In this part we want to find the pressure at which the minimum direct gap of MgF2 (rutile) reaches 9.62 eV, within 0.03 eV. To answer this we ran calculations with HSE06@PBE in GPAW. For the crystal structures we relied on a previous relaxation done with r2SCAN. Our choice was restricted to the settings we could actually run, which were 0, 2.5, 5, 7.5 and 10 GPa.

The first run, at 0 GPa, gives 9.46 eV. The value from the first run, at the extreme setting, was too low. With only one direction left to go, we moved on to 5 GPa. This run gave 9.74 eV. A straight line through the last two runs reaches the target at about 2.9 GPa. The nearest setting we can use is 2.5 GPa, and it gives 9.60 eV. That is within the tolerance, so the search stops here.